For NaH2ClO (Cmcm), the pressure required to bring the density to 1.970 g/cm³, within 0.010 g/cm³, was established by a series of PET-OMat-S calculations with UPET 0.3.1. The available settings are restricted to 0, 1.5, 3 and 4.5 GPa.

A first run at 0 GPa gave 1.752 g/cm³.

The value obtained so far was too low. Since pressure raises the density, the search moved to 1.5 GPa, which gave 1.867 g/cm³.

A straight line through the last two runs reaches the target at about 2.8 GPa. The nearest available setting, 3 GPa, gave 1.963 g/cm³.

With this value, the target is reproduced within the tolerance, and the search was terminated.